## Setting the share of Si replaced by Ge for a given density of Si (P6_3/mmc)

The density of Si (P6_3/mmc) is to be brought to 3.1 g/cm³, within 0.1 g/cm³, by choice of the share of Si replaced by Ge. Runs at several settings are calculated with rev-vdW-DF2 in CP2K. The runs are restricted to 0, 25, 50, 75 and 100 %.

A first run at 50 % gives 3.8 g/cm³.

Too high a value is found, but one run does not show the direction. A second run at 100 % gives 5.0 g/cm³.

About 21 % is obtained as a linear estimate from the last two runs. 25 % is the nearest setting available, and 3.1 g/cm³ is found there.

The result lies close enough to the target, and no further runs are needed. In total, three runs were made.